I look among 10 films with (010) faces that contain chlorine for one with an electron affinity of 3.564 eV within 0.100 eV, calculating each candidate in turn with HSE06 in VASP. All structures come from an earlier relaxation with PBEsol.

I list below the band gap of each candidate, as known from earlier calculations.

| candidate | crystal structure | film | band gap (eV) |
|---|---|---|---|
| Zn2NCl(010) | Pna2_1 | 10.9 Å | 3.4 |
| Sr2BrCl3(010) | – | 13 Å, Br at the surface | 5.8 |
| Sr2ICl3(010) | – | 13 Å, I at the surface | 4.9 |
| Li2AgCl3(010) | Immm | 5.2 Å | 4.7 |
| SiGe3Cl(010) | – | 13 Å, H-capped, Cl at the surface | 1.0 |
| CsHClF(010) | Ima2 | 3.4 Å | 6.2 |
| Sr2Cl3F(010) | – | 13 Å, F at the surface | 6.3 |
| Sr2Ca2H7Cl(010) | – | 14 Å, Cl at the surface | 4.2 |
| KNa2Cl3(010) | Immm | 11.8 Å | 6.2 |
| SrCl2(010) | – | 13 Å, Cl at the surface | 6.4 |

In earlier results for films with (010) faces that contain chlorine, the electron affinity mostly falls as the band gap rises, so a larger band gap points to a smaller electron affinity. I picked candidates on that basis. My first calculation is for CsHClF(010) and gives 1.373 eV. Since the value is below the target, I choose Zn2NCl(010), whose band gap is smaller at 3.4 eV. Its result is 3.609 eV. This crystal meets the target of 3.564 eV, which ends the search.